**A screen of crystals of two elements by shear modulus**

Out of 10 crystals of two elements, which one has a shear modulus of 187.9 GPa (within 7.0 GPa)? To find out, we calculated the shear modulus for the candidates one after the other, using PBE+rVV10L in VASP. From earlier calculations we already know the mean nearest-neighbour distance for every candidate. These values are shown here:

```
candidate	mean nearest-neighbour distance (Å)
MgCl2 (CdI2 type)	2.5136
GaP (zinc blende)	2.3744
MgBr2 (CdI2 type)	2.6866
AlN (rock salt)	2.0317
CdS (wurtzite)	2.5525
InAs (zinc blende)	2.6660
InSb (zinc blende)	2.8551
GaSb (zinc blende)	2.6770
TiN (rock salt)	2.1195
InAs (rock salt)	2.8605
```

Among crystals of two elements, earlier results show that a lower shear modulus is mostly found where the mean nearest-neighbour distance is larger. This guided our choice.

We started with CdS, which gives 16.0 GPa. Since this is too low, the next candidate should have a smaller mean nearest-neighbour distance. We chose AlN (2.0317 Å) and got 219.3 GPa. The linear estimate from the last two results is a mean nearest-neighbour distance of about 2.1121 Å. We chose TiN, the nearest of those left at 2.1195 Å, and got 190.3 GPa. Since this is within the tolerance of the target, we can stop here.